Pressure as a route to a target minimum direct gap in La2HfPbO6 (R-3)

At what pressure does the minimum direct gap of La2HfPbO6 (R-3) reach 2.27 eV within 0.02 eV? Runs with PBEsol in the unnamed plane-wave code settle this. Calculations are available only at 0, 1.5, 3 and 6 GPa, so the answer must be chosen from these settings.

A first calculation at 0 GPa yields 2.61 eV. The opening run, at the outermost setting, returned a value that is too high. The remaining candidates all lie on one side of it, so 1.5 GPa follows, with a result of 2.53 eV. A straight line through the two latest results gives about 6.4 GPa for the target. The nearest available setting, 6 GPa, yields 2.28 eV. The result is within the tolerance, which ends the search after three runs.